On the biaxial strain in the (0001) plane at which Ga3AsP2 (P3m1) attains a set minimum direct gap

Sought: the biaxial strain in the (0001) plane at which the minimum direct gap of Ga3AsP2 (P3m1) reaches 2.04 eV, within 0.02 eV. This is answered by calculations with GLLB-SC in GPAW. Prior to these calculations, all structures had been relaxed with PBEsol. Runs can be performed at the following settings only: -1.6, -0.8, 0, +0.8 and +1.6 %.

First, +1.6 % is tried, giving 1.89 eV. An extreme setting was used first and produced a result below the target. Only one side of the range is left to search. 0 % gave 2.16 eV.

A straight line through the last two runs reaches the target at about +0.71 %. The nearest available setting, +0.8 %, gives 2.05 eV. With this, the target of 2.04 eV is matched within the tolerance. The search ends here.